This entry records a search for the strain along [100] under uniaxial stress at which Al3B5N8 (Cm) attains a transverse strain of 0.449 % to within 0.040 %, using PBEsol in Quantum ESPRESSO. Calculations for this entry are available only at -2, -1, +1 and +2 %.

The opening run is made at +2 % and comes out at -0.402 %. The value so far is too low, and since a crystal that is stretched in one direction usually shrinks across it, the next setting to try is +1 %, which gives -0.205 %. A linear estimate from the last two results puts the target near -2.3 %, so the next run is at -2 %, the closest setting available, and gives 0.433 %. This meets the target of 0.449 % within the tolerance, and the search is complete.

The following table gathers all of these runs in the order in which they were carried out.

```
strain (%)  transverse strain (%)
2                          -0.402
1                          -0.205
-2                          0.433
```